Tuning PbTe (rock salt) to a chosen mean nearest-neighbour distance by varying the strain along [001] under uniaxial stress

For PbTe (rock salt), we look for the strain along [001] under uniaxial stress at which the mean nearest-neighbour distance comes to 3.2686 Å within 0.0020 Å. All runs use SevenNet-0 and are done in SevenNet 0.13.0. Runs can be done at -1.5, -1, -0.5 and 0 %, but not at any setting in between or beyond.

A first calculation at 0 % yields 3.2838 Å. So far the value is too high. Since stretching a crystal usually moves its atoms apart, the next setting to try is −1 %, which gives 3.2508 Å. A straight line through the last two runs reaches the target at about −0.46 %. The nearest available setting is −0.5 %, which gives 3.2672 Å. That is close enough to the target of 3.2686 Å, so the search ends after three runs.